Wanted is the biaxial strain in the (11-20) plane at which the in-plane stress of CoPdSO (R3m) comes to 6.855 GPa, give or take 0.700 GPa. The answer comes from calculations with PET-MAD-S 1.6 in UPET. Results can be obtained at -2, -1, +1 and +2 % only.

The search starts at -2 %. The result is -7.476 GPa. So far the value is too low. It is known that more stretching needs more tensile stress. This points to +1 % as the next setting. The result is 3.523 GPa. By a straight line through the last two results, the target lies at about +1.9 %. The nearest setting available is +2 %. There the result is 6.808 GPa. This meets the target of 6.855 GPa. The search took three runs.